This page records a search among 10 crystals that contain titanium for a Young's modulus of 173.28 GPa, within 5.00 GPa. Each candidate is calculated in turn with PET-MAD-S 1.6+D3(BJ) in UPET.

The volume per atom of each candidate, known from earlier calculations, is listed in the table below.

```json
[
  {"candidate": "Zr2TiSnN4Cl4 (Fmm2)", "volume per atom (Å³)": 19.2},
  {"candidate": "Na2TiMoO6 (R3)", "volume per atom (Å³)": 11.1},
  {"candidate": "Hf4TiSe10 (C2/m)", "volume per atom (Å³)": 24.5},
  {"candidate": "Ti2PdPtSiGe (Pmm2)", "volume per atom (Å³)": 16.8},
  {"candidate": "ZrTiCl8 (P2)", "volume per atom (Å³)": 26.1},
  {"candidate": "TiAsCl (P3m1)", "volume per atom (Å³)": 20.6},
  {"candidate": "Ti2PdPtSiGe (P-4m2)", "volume per atom (Å³)": 16.8},
  {"candidate": "CsRbTiF6 (P3m1)", "volume per atom (Å³)": 16.9},
  {"candidate": "TiSn3Se4S4 (P3m1)", "volume per atom (Å³)": 23.5},
  {"candidate": "TiSn2Se2S4 (P3m1)", "volume per atom (Å³)": 22.6}
]
```

Previous calculations on crystals that contain titanium mostly show a lower Young's modulus for those with a larger volume per atom. The search was guided accordingly.

For TiSn2Se2S4, the first candidate, a Young's modulus of 58.74 GPa is calculated. Since the value is too low, a smaller volume per atom is looked for. Ti2PdPtSiGe (Pmm2) (16.8 Å³) is chosen and gives 169.00 GPa. With this, the sought crystal is found, and no further candidates were calculated.